Among 12 crystals of space group P-3m1 that contain oxygen, we look for one whose minimum direct gap comes to 0.888 eV within 0.100 eV, calculating the minimum direct gap with AM05 in SIESTA 5.4.2 for one candidate after another. For each of the candidates, the volume per atom has been determined in previous calculations. The values are as follows.

<table>
<tr><th>candidate</th><th>volume per atom (Å³)</th></tr>
<tr><td>As2O3</td><td>11.73</td></tr>
<tr><td>Ba3SrTa2O9</td><td>15.55</td></tr>
<tr><td>La2O3</td><td>16.18</td></tr>
<tr><td>KNaSeO4</td><td>15.86</td></tr>
<tr><td>BaSr2Zr3O9</td><td>14.32</td></tr>
<tr><td>Sb2O3</td><td>14.28</td></tr>
<tr><td>Li2InRhO4</td><td>12.74</td></tr>
<tr><td>W2MoO9</td><td>13.79</td></tr>
<tr><td>CsNaSeO4</td><td>18.55</td></tr>
<tr><td>Li2AlRhO4</td><td>10.87</td></tr>
<tr><td>BaSr2Ti3O9</td><td>12.10</td></tr>
<tr><td>Mg4ZnSnO6</td><td>10.57</td></tr>
</table>

In earlier results for crystals of space group P-3m1 that contain oxygen, the volume per atom and the minimum direct gap have mostly risen together, so that a larger volume per atom points to a larger minimum direct gap. This serves as a guide for the search. A first calculation, for Li2InRhO4, gives 0.338 eV. To raise the result, a crystal with a larger volume per atom is chosen, namely Sb2O3 at 14.28 Å³, and it yields 0.691 eV. A linear estimate through the last two points gives a volume per atom of about 15.14 Å³ for the target. The remaining candidate closest to this is Ba3SrTa2O9, with 15.55 Å³, and the calculation gives 3.462 eV. The last two results, read as a straight line, place the target at a volume per atom of about 14.37 Å³. This points to BaSr2Zr3O9, the nearest of the remaining candidates at 14.32 Å³, which gives 3.377 eV. With the value of 0.691 eV for Sb2O3 as the nearest result, the search has reached its end. What has been computed so far, read together with the rule that shaped the search, requires a volume per atom between 14.28 Å³ and 14.32 Å³. Among the candidates still untried, none has a volume per atom in that range.